At what biaxial strain in the (0001) plane does the Fermi velocity of ZrTi2 (P6/mmm) reach 2.32 ×10⁵ m/s, within 0.01 ×10⁵ m/s? Calculations with PBE in FLEUR are used to answer this. All structures used here had first been relaxed with PBEsol. The available runs are limited to the settings 0, +0.5, +1 and +1.5 %.

The initial run is made at +1 % and gives 2.38 ×10⁵ m/s.
Since the result is too high and its trend with the setting is not yet known, a further run follows at +0.5 %, with 2.45 ×10⁵ m/s.
The straight line through the two most recent results meets the target at about +1.43 %. The nearest possible setting is +1.5 %, and it gives 2.32 ×10⁵ m/s.
The result meets the target within the tolerance, and the search stops here, after three runs.

For reference, the runs are set out below in the order in which they were made.

```
strain (%)  mean Fermi velocity (×10⁵ m/s)
1                                     2.38
0.5                                   2.45
1.5                                   2.32
```